Among 10 films that contain nitrogen, we look for one with a work function of 3.593 eV, within 0.050 eV. Each candidate is calculated in turn with PBE in VASP.

Known from earlier work, the mean nearest-neighbour distance of each candidate is shown below.

| candidate | crystal structure | film | mean nearest-neighbour distance (Å) |
|---|---|---|---|
| ZrNbN2(11-20) | P-6m2 | 9.2 Å | 2.15 |
| Ti2N(001) | I4_1/amd | 6.7 Å | 2.05 |
| WMoN2(100) | Pnnm | 4.9 Å | 2.08 |
| Ti2Mo2CN(100) | Imm2 | 4.2 Å | 2.04 |
| ZrTi5N6(100) | C2/m | 13.0 Å | 2.10 |
| ZrHf2CN2(010) | Imm2 | 6.9 Å | 2.22 |
| Zr5HfN6(100) | C2/m | 6.9 Å | 2.23 |
| TiTaN(100) | Cmmm | 3.5 Å | 2.08 |
| ZrHf5N6(100) | C2/m | 14.5 Å | 2.22 |
| YScN2(100) | P4/nmm | 5.0 Å | 2.18 |

Previous work on films that contain nitrogen shows that their mean nearest-neighbour distances and work functions mostly move in opposite directions, which guides the selection. The first candidate is Zr5HfN6(100), with a work function of 2.139 eV. The last value is too low. A smaller mean nearest-neighbour distance points to TiTaN(100), at 2.08 Å, which gives 3.586 eV. This crystal is therefore the one sought, and the search ends after two runs.